### Finding a crystal with a given minimum direct gap among crystals of space group C2/m

The aim is to find which of 12 crystals of space group C2/m has a minimum direct gap of 2.08 eV, within 0.08 eV. The minimum direct gap is calculated with r2SCAN in VASP 6.6.1, one candidate at a time. The mean nearest-neighbour distance of each candidate is already known from earlier calculations and is listed in the table below.

<table>
<tr><th>candidate</th><th>mean nearest-neighbour distance (Å)</th></tr>
<tr><td>Pb6Te3Se2S</td><td>3.11</td></tr>
<tr><td>Cs2GeSe3</td><td>2.77</td></tr>
<tr><td>LaLuSe3</td><td>2.79</td></tr>
<tr><td>YScAl2N4</td><td>2.11</td></tr>
<tr><td>Lu2Si2O7</td><td>1.73</td></tr>
<tr><td>Y3In4N7</td><td>2.35</td></tr>
<tr><td>Mg2GeSn2O8</td><td>1.94</td></tr>
<tr><td>Tl2CO3</td><td>1.78</td></tr>
<tr><td>K4AgAuBi2</td><td>3.19</td></tr>
<tr><td>ZnPb2O3</td><td>2.10</td></tr>
<tr><td>Si3Ge</td><td>2.36</td></tr>
<tr><td>LiPSe2</td><td>2.39</td></tr>
</table>

Earlier results for crystals of space group C2/m show that those with a larger mean nearest-neighbour distance mostly have a smaller minimum direct gap. This trend guides the choice of the next candidate.

For Lu2Si2O7, the first candidate, the result is 5.28 eV. To bring the value down toward the target, we move to a larger mean nearest-neighbour distance with Pb6Te3Se2S, whose mean nearest-neighbour distance is 3.11 Å. Its result is 0.90 eV. Joining the last two results with a straight line points to a mean nearest-neighbour distance of about 2.74 Å. Among those still untried, Cs2GeSe3 (2.77 Å) is nearest, and its result is 2.14 eV. This is the crystal the search was looking for, so no further candidates need to be checked.